Question: which of the 9 crystals that contain oxygen has a minimum direct gap of 1.831 eV, within 0.090 eV? I calculate the minimum direct gap with PBE+D3(BJ) in VASP 6.6.1, one candidate at a time.

I already have the mean atomic mass for each of them:

```
candidate       mean atomic mass (u)
AlOF (Pmmn)                       21
ScAlO3 (P3m1)                     24
VOF3 (P2_1/c)                     25
MgSn2O3 (Cmm2)                    52
Nb2O5 (Pbam)                      38
ZnSnO2 (I4mm)                     54
MgSn5O6 (P4mm)                    59
HgO (P3_221)                     108
MgZnO2 (R-3m)                     30
```

Earlier results for crystals that contain oxygen show that those with a higher mean atomic mass mostly have a smaller minimum direct gap. I use this to choose the next candidate.

I start with VOF3: 3.337 eV.

The result is too high. Next is ZnSnO2, with a mean atomic mass of 54 u, which is higher. It gives 1.266 eV.

A straight line through the last two results puts the target at a mean atomic mass of about 46 u. Of the candidates left, MgSn2O3 is nearest (52 u), and it gives 1.358 eV.

Too low, so next a crystal with a lower mean atomic mass: Nb2O5, at 38 u. It gives 2.633 eV.

Stopping the search. The rule I followed, together with the results so far, points to a mean atomic mass between 38 u and 52 u for the crystal I am after. I have no untried candidate in that window. Of everything I computed, MgSn2O3 came closest, at 1.358 eV.